# Searching among crystals of four elements for a target minimum direct gap

Which of these 13 crystals of four elements has a minimum direct gap of 0.6 eV, within 0.1 eV? We calculate the minimum direct gap with PBE in the unnamed plane-wave code, one candidate at a time. From earlier calculations we already know the mean nearest-neighbour distance of every candidate. These values are collected in the following table.

| candidate | structure | mean nearest-neighbour distance (Å) |
|---|---|---|
| LaLuAl2O6 | I-42m | 2.007 |
| SnPbTeS | R3m | 3.018 |
| Mg2ZnCdSe4 | Cm | 2.549 |
| Sr2ZrHfO6 | Amm2 | 2.174 |
| LiIn2CuSe4 | I-4 | 2.511 |
| Al4SbAsP2 | R3m | 2.439 |
| Ba2CaTeO6 | Fm-3m | 2.199 |
| Mg2ZnGeO4 | Amm2 | 2.008 |
| LiInSnO4 | Pmc2_1 | 2.019 |
| Zr2TiPb3O9 | Amm2 | 2.072 |
| Rb4Ni3Pd3S8 | C2 | 2.534 |
| ScInSi2O7 | C2 | 1.728 |
| Sc4Al3InN8 | C2/m | 2.129 |

For crystals of four elements, earlier results give a useful rule: the mean nearest-neighbour distance and the minimum direct gap mostly move in opposite directions, so a larger mean nearest-neighbour distance points to a smaller minimum direct gap. We let this guide the search.

We begin with LiIn2CuSe4, which gives 0.4 eV. The result is below the target, so the next candidate should have a smaller mean nearest-neighbour distance. We take Al4SbAsP2, whose mean nearest-neighbour distance is 2.439 Å, and get 0.6 eV. This result agrees with 0.6 eV within the tolerance, and the search ends with this crystal after two runs.